**Biaxial strain in the (001) plane as a control on the minimum direct gap of K4ZnP2 (C222_1)**

We ask at which biaxial strain in the (001) plane the minimum direct gap of K4ZnP2 (C222_1) reaches 1.219 eV, within 0.010 eV, and answer with RPBE calculations in VASP. All structures here are relaxed beforehand with r2SCAN. We treat the settings as a discrete list: 0, +1.5, +3 and +4.5 %. A run at any value outside this list is not possible.

We begin at 0 %, which gives 1.365 eV. Our first choice is the setting at one end of the range, and the result is too high. Only one side is left to search. We continue with +3 %, which gives 1.216 eV. This result meets the target within the tolerance, and the search ends.